# Finding the biaxial strain in the (0001) plane that gives Si2GeSnC2 (P3m1) a target mean nearest-neighbour distance

We want the mean nearest-neighbour distance of Si2GeSnC2 (P3m1) to come to 2.115 Å, give or take 0.001 Å, and we look for the biaxial strain in the (0001) plane that does this. Each run is a PET-OMat-S calculation in UPET 0.3.1. We can only run the calculation at the following settings: 0, +0.75, +1.5 and +2.25 %.

The first run, at 0 %, gives 2.098 Å. At this point the value is too low. Recall that stretching a crystal usually moves its atoms apart. Following this, we move to +0.75 %, which gives 2.104 Å. A linear estimate from the last two runs puts the target near +2.12 %. We run at +2.25 %, the closest available setting, and get 2.115 Å. This is close enough to 2.115 Å, so the search is complete after three runs.